The aim is to find the biaxial strain in the (001) plane that gives SrZrO3 (I4/mcm) a mean nearest-neighbour distance of 2.230 Å, to within 0.002 Å. We run calculations with rigid-ion Morse in LAMMPS 22 Jul 2025 to find it. The runs are limited to -2.4, -1.2, 0, +1.2 and +2.4 %.

The first result, at 0 %, is 2.207 Å. The value so far is too low. We know that stretching a crystal usually moves its atoms apart. So the next run used +1.2 %. It gave 2.217 Å.

We draw a straight line through the last two results. It meets the target at about +2.8 %. So we run at +2.4 %, the closest available setting, and get 2.229 Å. So the target of 2.230 Å is met within the tolerance. It took three runs.

The table below lists all runs in the order they were made.

| strain (%) | mean nearest-neighbour distance (Å) |
|---|---|
| 0 | 2.207 |
| 1.2 | 2.217 |
| 2.4 | 2.229 |